Tuning the lattice parameter c of OsO2 (rutile) by pressure

For OsO2 (rutile), which pressure gives a lattice parameter c of 3.182 Å, within 0.001 Å? Each run is a PBEsol calculation in VASP. The calculations can be done at 0, 2.5, 5 and 7.5 GPa and at no other setting.

Start at 5 GPa. Result: 3.186 Å. Because pressure usually shortens the lattice parameters and the current value is too high, the next setting to try is 7.5 GPa. This yields 3.182 Å. That meets the tolerance, and the search stops after two runs.